Task: among 12 crystals that contain nitrogen, find one whose Young's modulus is 431.1 GPa, within 10.0 GPa. Candidates are computed one after another. We use PET-MAD-S 1.6 in UPET 0.3.1.

The table gives the formation energy for each candidate. These values come from earlier calculations.

| candidate | formation energy (eV/atom) |
|---|---|
| LuN (rock salt) | −2.143 |
| Y2Sc4AlGaN8 (P1) | −1.719 |
| Y2ScInN4 (R-3m) | −1.530 |
| ZrHfTi2N4 (Pmm2) | −1.883 |
| Ga2PN (Pmc2_1) | −0.413 |
| Hf2VN3 (P-3m1) | −1.685 |
| Hf2Ti3NbN6 (C2/m) | −1.821 |
| Ta2WMoCN (P2/m) | −0.509 |
| NbMoCN (P6_3mc) | −0.571 |
| AlGa5As3P2N (Cm) | −0.427 |
| NbMoN2 (P-31m) | −0.858 |
| Ta2WMoCN (Pm) | −0.509 |

Among crystals that contain nitrogen, a higher formation energy mostly goes with a lower Young's modulus. Earlier results show this. We use it to pick the next candidate.

The search begins with Ga2PN. It gives 174.0 GPa.

The value falls short of the target. We pick a lower formation energy. ZrHfTi2N4 has −1.883 eV/atom and yields 433.0 GPa.

The result meets 431.1 GPa. So this crystal is the answer.